At which pressure does the volume per atom of BaCaTi2O6 (Pm) reach 12.723 Å³, within 0.050 Å³? We answer this with PET-OMat-S calculations in UPET. The workflow accepts only 0, 4, 8 and 12 GPa as settings, so the answer has to come from this list.

Starting at 4 GPa, we obtain 12.320 Å³. With the value too low, we turn to 0 GPa, because pressure lowers the volume per atom. This run gives 12.752 Å³. This lies within the tolerance, so the search stops here after two runs.